This search targets a density of states near the Fermi level of 1.53 states/eV per atom (within 0.04 states/eV per atom) among 13 crystals that contain ruthenium. I calculate candidates one by one with vdW-DF-C09 in SIESTA 5.4.2. The structures used here had been relaxed beforehand with PBEsol, a different method.

Each candidate's mean atomic mass is known in advance, as listed in the following table.

| candidate | mean atomic mass (u) |
|---|---|
| ZrTaRuN3 (P-6) | 69.2 |
| SrCaRu2O6 (I-42m) | 42.6 |
| AlRu3 (Fm-3m) | 82.5 |
| RuWO4 (Cmmm) | 58.2 |
| Al2CoRu (P4/mmm) | 53.5 |
| Co4Ru (C2/m) | 67.4 |
| GaRu3 (Fm-3m) | 93.2 |
| Ru4GeC3 (R3m) | 64.1 |
| Ti2CuRu (P4/mmm) | 65.1 |
| Ti3AlRu2 (P4/mmm) | 62.1 |
| Ni3Ru4 (I4/mmm) | 82.9 |
| Nb3AlRu2 (P4/mmm) | 84.6 |
| NiAgRu6 (P-6m2) | 96.6 |

In earlier results for crystals that contain ruthenium, candidates with a higher mean atomic mass mostly showed a higher density of states near the Fermi level. I choose the next candidate accordingly.

The first candidate is Ti2CuRu, for which I obtain 0.95 states/eV per atom.

Too low. A crystal with a higher mean atomic mass comes next, namely GaRu3 at 93.2 u, which gives 0.91 states/eV per atom.

The result for GaRu3 moved away from the target, against the rule of thumb, so the mean atomic mass is not all that matters. With the result below the target, I move to NiAgRu6, whose mean atomic mass of 96.6 u is higher. The calculation gives 1.52 states/eV per atom.

This crystal is the one sought, as its value is close enough to 1.53 states/eV per atom to meet the tolerance.